The question for this entry: at which biaxial strain in the (010) plane does the band gap of WO3 (Cmcm) reach 2.778 eV, within 0.010 eV? We answer it with HSE06@PBE calculations in GPAW 26.7.0. The crystal structures were relaxed beforehand with PBE, not with the method used for these values. Calculations can be done at 0, +0.8, +1.6 and +2.4 %, and at no other setting.

Starting point: 0 %, which gives 2.948 eV.

Because the first run already used an extreme setting and its value was too high, the search can only move in one direction. We tried +1.6 % next, which gives 2.776 eV. That meets the target of 2.778 eV within the tolerance, so no further runs are needed.